Finding the share of Co replaced by Ni that gives Al3Co2 (P-3m1) a chosen mean nearest-neighbour distance

This section searches for the share of Co replaced by Ni that gives Al3Co2 (P-3m1) a mean nearest-neighbour distance of 2.419 Å, within 0.001 Å, using r2SCAN in VASP 6.6.1. The workflow can run calculations only at 0, 33.3, 50, 83.3 and 100 %.

The first run, at 50 %, gives 2.409 Å. That falls short of the target. To learn which way to move, we run a second calculation at 83.3 % and obtain 2.413 Å. We moved in the right direction but are not there yet. Going further, to 100 %, gives 2.420 Å. This meets the target within the tolerance, and the search is complete after three runs. An interpolation between the runs puts the exact value of 2.419 Å at about 97.6 %.